The task: among 9 films with (100) faces, find a crystal with an electron affinity of 4.7 eV, within 0.1 eV. GPAW 26.7.0 with HSE06@PBE calculates one candidate after another. We use crystal structures that PBE relaxed beforehand. For each candidate, the band gap is already known from earlier calculations:

```json
[
  {"candidate": "CsLiTeO4(100)", "crystal structure": "I-4", "film": "6.0 Å", "band gap (eV)": 4.92},
  {"candidate": "HfO2(100)", "crystal structure": "P4_2/nmc", "film": "12.6 Å", "band gap (eV)": 5.23},
  {"candidate": "Al2GaAs3(100)", "crystal structure": "I-4m2", "film": "6.1 Å", "band gap (eV)": 0.96},
  {"candidate": "AlGa2As2P(100)", "crystal structure": "Imm2", "film": "6.0 Å", "band gap (eV)": 1.04},
  {"candidate": "MgTa2O6(100)", "crystal structure": "P4_2/mnm", "film": "9.5 Å", "band gap (eV)": 5.08},
  {"candidate": "Al4GaP5(100)", "crystal structure": "I-4", "film": "17.4 Å", "band gap (eV)": 1.56},
  {"candidate": "GeO2(100)", "crystal structure": "Pbcn", "film": "8.8 Å", "band gap (eV)": 3.27},
  {"candidate": "LiSiNO(100)", "crystal structure": "Pca2_1", "film": "10.5 Å", "band gap (eV)": 5.02},
  {"candidate": "LiBeAs(100)", "crystal structure": "–", "film": "9 Å, Li at the surface", "band gap (eV)": 1.70}
]
```

Among films with (100) faces, a larger band gap mostly goes with a smaller electron affinity, as earlier results show. The search uses this to choose its candidates.

A first calculation for HfO2(100) yields 1.5 eV.

Since the value is too low, we choose Al4GaP5(100), with a smaller band gap of 1.56 eV. The calculation gives 4.4 eV.

From a straight line through the last two results, the target corresponds to a band gap of about 1.18 eV. Of the crystals left, AlGa2As2P(100) (1.04 eV) fits best and returns 4.6 eV.

This value meets the target of 4.7 eV, so the search has found its crystal.